This workflow looks for the pressure that brings the band gap of GeO2 (Pa-3) to 1.33 eV, with a tolerance of 0.03 eV. The calculations use PBE in FLEUR. Before these calculations, the structures had been relaxed with a different method, PBEsol. Runs are available only at the following settings: 0, 3, 6 and 12 GPa.

The first run, at 0 GPa, gives 1.19 eV.

The first run used the setting at one end of the available range, and its result was too low. Only settings on one side of it remain, so the next run uses 3 GPa, which gives 1.33 eV. That is close enough to the target of 1.33 eV, and the search stops after two runs.